Hf2CoNi3Si4 (C222): choosing the biaxial strain in the (001) plane to reach a given density

The question here is at which biaxial strain in the (001) plane the density of Hf2CoNi3Si4 (C222) reaches 8.65 g/cm³, within 0.01 g/cm³. I answered it with SevenNet-0 calculations in SevenNet. Only a fixed set of settings could be run, namely -1.5, -0.75, 0, +0.75 and +1.5 %.

The starting point was 0 %, where the value came out as 8.62 g/cm³. The last result was too low, and because stretching a crystal usually lowers its density, the following run used −0.75 %. It returned 8.67 g/cm³. The search ended without a match. The target of 8.65 g/cm³ falls between the results for the neighbouring settings −0.75 % and 0 %, but both lie outside the tolerance. I report −0.75 % as the closest, at 8.67 g/cm³, and linear interpolation places the target near −0.45 %.